### Matching a set band gap within crystals of space group I-4

Among 12 crystals of space group I-4, the search looks for a band gap of 2.57 eV, within 0.10 eV. Each candidate receives its own calculation with LDA in GPAW. Before these calculations, a relaxation with r2SCAN fixed the crystal structures.

For every candidate, the mean atomic mass is already known and appears in the table.

| candidate | mean atomic mass (u) |
|---|---|
| Tl2CuAgTe4 | 136.32 |
| InTlCu2Se4 | 95.27 |
| ZnCdSn2As4 | 89.36 |
| Al4SeC2S | 30.37 |
| AlAg2BS4 | 47.72 |
| Cu2HgGeTe4 | 113.84 |
| GaInHgSe4 | 100.15 |
| ZnBeGe2N4 | 34.46 |
| AlTlCdTe4 | 122.02 |
| HfSiGeSnO8 | 43.83 |
| Al2CuAgTe4 | 91.97 |
| BeTeO4 | 33.43 |

In earlier results for crystals of space group I-4, the band gap is mostly smaller when the mean atomic mass is higher. The candidates are chosen with this in mind.

ZnCdSn2As4 comes first and gives 0.00 eV.

Too low. A candidate with a lower mean atomic mass follows, namely BeTeO4 at 33.43 u, and yields 2.89 eV.

A linear estimate from the last two results places the target near a mean atomic mass of 39.62 u. The closest candidate left is HfSiGeSnO8, at 43.83 u, which yields 2.54 eV.

The crystal therefore fits the target, which ends the search.